**Choosing the pressure that gives CaMg3H8 (Immm) a target minimum direct gap**

We search for the pressure that gives CaMg3H8 (Immm) a minimum direct gap of 5.623 eV within 0.007 eV. The minimum direct gap is calculated with r2SCAN0 in VASP. Before these calculations, the structures were relaxed with PBEsol. Only the settings 0, 1.5, 3, 4.5 and 6 GPa are available for calculation.

The first run, at 0 GPa, gives 5.646 eV. A value that is too high at the end of the range leaves only one direction open. This was the case for the first run. The next run used 1.5 GPa. The calculation gave 5.623 eV. The deviation from 5.623 eV is within the tolerance. In total, the search took two runs.